We search 12 crystals that contain palladium for a Fermi velocity of 4.573 ×10⁵ m/s, within 0.200 ×10⁵ m/s. Candidates are calculated one by one with WC in GPAW. The structures were relaxed beforehand with PBEsol.

The candidates and their known mean atomic mass are as follows.

```
candidate   structure  mean atomic mass (u)
Fe2CoPd          Pmmm                    69
Au3Pd      Cu3Au type                   174
CuAgPd2       Heusler                    96
FePd2Pt       Heusler                   116
CdAuPdPt         P2/m                   153
MnCoNiPd         Pmm2                    70
Fe2PdPt          Pmmm                   103
Co3Pd      Cu3Au type                    71
FeCo2Pd        P4/mmm                    70
CoPdSeO           R3m                    65
PdPtTe2         P-3m1                   139
Cu3Pd      Cu3Au type                    74
```

In crystals that contain palladium, a higher mean atomic mass tends to come with a higher Fermi velocity. Earlier results show this, and it steers the next pick.

We start with CoPdSeO, which gives 2.076 ×10⁵ m/s.

The result falls short of the target, so a higher mean atomic mass is needed. Fe2PdPt has 103 u and gives 4.438 ×10⁵ m/s.

That matches the target of 4.573 ×10⁵ m/s. The search ends here.